**Setting the minimum direct gap of W3MoO12 (P4) by adjusting the biaxial strain in the (100) plane**

This page records a search for the biaxial strain in the (100) plane at which the minimum direct gap of W3MoO12 (P4) comes to 0.760 eV, with a tolerance of 0.007 eV. All runs use PBEsol in VASP. The runs are restricted to -3.6, -2.4, -1.2 and 0 %. No other settings can be used.

The search begins with a run at -1.2 %, giving 0.738 eV. Too low, then, and with one run there is no telling which direction helps. A run at -3.6 % follows and yields 0.809 eV.

On a straight line through the two most recent points, the target would be met at about -1.9 %. The closest available setting, -2.4 %, gives 0.773 eV. Between the neighbouring settings -2.4 % and -1.2 % the result crosses 0.760 eV, but neither run is within the tolerance, so no available setting will do. The closest result is 0.773 eV, from -2.4 %. A linear estimate places the target at about -2.0 %.

The table below lists every run described above, in the order they were carried out.

| strain (%) | minimum direct gap (eV) |
|---|---|
| -1.2 | 0.738 |
| -3.6 | 0.809 |
| -2.4 | 0.773 |